For ZnTe (zinc blende), the biaxial strain in the (001) plane is adjusted until the calculated band gap lies within 0.010 eV of 1.167 eV. All runs use PBEsol in VASP. Runs can be performed at 0, +0.75, +1.5 and +2.25 %, and at no other setting.

The first run, at 0 %, gives 1.236 eV. With +0.75 %, the next run gives 1.165 eV. This setting was chosen because the first run, made at the outermost available setting, gave a value above the target, which leaves settings on one side only. The result lies within the tolerance, so the search ends here. Exact 1.167 eV: about +0.729 %, by interpolation between runs.